Goal: a bulk modulus of 223.08 GPa, within 2.00 GPa, among 10 crystals of space group C2/m that contain boron. Method PET-OMat-S, program UPET, one crystal per run.

Known values of formation energy from previous calculations, per candidate:

```json
[
  {"candidate": "MnCrB8", "formation energy (eV/atom)": -0.2672},
  {"candidate": "MnCuB8", "formation energy (eV/atom)": 0.1531},
  {"candidate": "FeAuB8", "formation energy (eV/atom)": 0.3078},
  {"candidate": "CrFeB8", "formation energy (eV/atom)": -0.2102},
  {"candidate": "CrCoB8", "formation energy (eV/atom)": -0.1417},
  {"candidate": "FeNiB8", "formation energy (eV/atom)": 0.0478},
  {"candidate": "FeNi2B3", "formation energy (eV/atom)": -0.2706},
  {"candidate": "CrNiB8", "formation energy (eV/atom)": -0.0435},
  {"candidate": "FeWB8", "formation energy (eV/atom)": -0.0881},
  {"candidate": "VCrB2", "formation energy (eV/atom)": -0.6876}
]
```

For crystals of space group C2/m that contain boron, earlier results give a trend: where the formation energy is higher, the bulk modulus is mostly lower. The choice of candidates follows this. First candidate: FeWB8. Bulk modulus: 264.20 GPa. Too high, so the search moves to a higher formation energy. FeAuB8, with 0.3078 eV/atom, gives 186.50 GPa. Linear estimate: formation energy about 0.1214 eV/atom. Closest remaining candidate MnCuB8 (0.1531 eV/atom): 216.79 GPa. Linear estimate puts the formation energy at about 0.1210 eV/atom, so FeNiB8 (0.0478 eV/atom) is next. It gives 231.32 GPa. After four runs, the search ends here. Judging by the results to date and the rule used to choose candidates, the formation energy of the wanted crystal should lie between 0.0478 eV/atom and 0.1531 eV/atom, but no remaining candidate has a formation energy in that interval. The nearest was MnCuB8, with 216.79 GPa.